One candidate at a time, PBE+D3(BJ) calculations in VASP 6.6.1 are used to find which of 12 crystals of space group P3m1 reaches a mean nearest-neighbour distance of 2.4090 Å, to within 0.0300 Å. Candidates and their mean atomic masses, known in advance:

```
candidate    mean atomic mass (u)
Pd2SnTe4Se2                   111
Sn5Te4Se5S                    102
TaMoTe2Se2                    115
Pt3SnSe7S                     107
GaInTeSe                       98
TiSnSe2S2                      65
ScAuO2                         68
ReTeS                         115
AlB5PN5                        15
TaWSe2S2                       98
ZrPt3Se4S4                     93
TiMo2Se3S3                     64
```

For crystals of space group P3m1, a higher mean atomic mass has mostly been found together with a larger mean nearest-neighbour distance in earlier results. The next candidate was selected on this basis.

1. TiSnSe2S2 is calculated first: 2.5751 Å.
2. This is too high, so a crystal with a lower mean atomic mass is taken next: TiMo2Se3S3, with 64 u. It gives 2.4475 Å.
3. Since the result is too high, AlB5PN5 follows, its mean atomic mass being lower at 15 u. It gives 1.6181 Å.

Search closed without a match. From the results so far and the rule used to guide the search, the wanted crystal is expected to have a mean atomic mass between 15 u and 64 u, but none of the untried candidates falls in that range. The closest result was obtained for TiMo2Se3S3, at 2.4475 Å. Runs made: three runs.